The aim is to find the pressure that gives Al3Cu3Ir2 (P-6m2) a mean nearest-neighbour distance of 2.456 Å, to within 0.002 Å. We run calculations with MACE-MPA-0 in MACE 0.3.16 to find it. The runs are limited to 0, 2, 4, 6 and 8 GPa.

We start at 0 GPa. The result is 2.486 Å. It is known that pressure usually brings the atoms closer together. The current value is too high, so the next setting was 4 GPa. This run gave 2.465 Å. A straight line through the last two runs reaches the target at about 5.7 GPa. The nearest setting we can use is 6 GPa. It gives 2.456 Å. So the target of 2.456 Å is met within the tolerance. It took three runs.

All the runs described above are listed here in order.

| pressure (GPa) | mean nearest-neighbour distance (Å) |
|---|---|
| 0 | 2.486 |
| 4 | 2.465 |
| 6 | 2.456 |